Among 12 crystals that contain platinum, a crystal with a band gap of 1.2 eV is sought, with a tolerance of 0.2 eV. Each candidate is calculated in turn, using G0W0@PBE in VASP. The geometries used here come from an earlier relaxation with PBEsol.

Each candidate's mean atomic mass is already available. The values are given below.

| candidate | structure | mean atomic mass (u) |
|---|---|---|
| Cs2PtCl6 | Fm-3m | 74.84 |
| Rb2PtH6 | Fm-3m | 41.34 |
| Na2PtCl6 | Fm-3m | 50.42 |
| Sr2PtTeO6 | C2/m | 59.39 |
| Rb2PtCl4 | P4/mmm | 72.55 |
| Hf2NiPtSn2 | R3m | 141.36 |
| PtS | P4_2/mmc | 113.57 |
| ZnPtF6 | R-3 | 46.81 |
| K2PtCl6 | Fm-3m | 54.00 |
| HgPtF6 | R-3m | 63.71 |
| PtPbF6 | R-3m | 64.53 |
| TiPtGe | half-Heusler | 105.19 |

For crystals that contain platinum, earlier results link mean atomic mass and band gap. Those with a higher mean atomic mass mostly have a smaller band gap. This relation guides the choice. The search starts with K2PtCl6, which gives 4.0 eV. The result is above the target. The next candidate, TiPtGe, has a higher mean atomic mass of 105.19 u and gives 1.3 eV. The result meets the target of 1.2 eV within the tolerance. This crystal is the one sought, and the search ends after two runs.